This search looks for the biaxial strain in its plane at which the film height of BiSbS3 (single layer) comes to 6.505 Å, within 0.030 Å. Each run uses PET-MAD-S 1.6 in UPET 0.3.1. Only the values 0, +1.5, +3 and +6 % can be sampled in the calculations.

The first run, at +6 %, gives 5.983 Å.

Run one used the outermost setting, and the value came out too low. The remaining settings are all on one side. The search moved to +1.5 %. This run gave 6.360 Å.

From a straight line through the last two points, the target lies at about −0.2 %. The run at 0 % gives 6.484 Å.

This result lies close enough to the target of 6.505 Å. The search stops after three runs.

All runs described above are listed below in the order they were made.

\begin{tabular}{lr}
\hline
strain (\%) & height (Å) \\
\hline
6 & 5.983 \\
1.5 & 6.360 \\
0 & 6.484 \\
\hline
\end{tabular}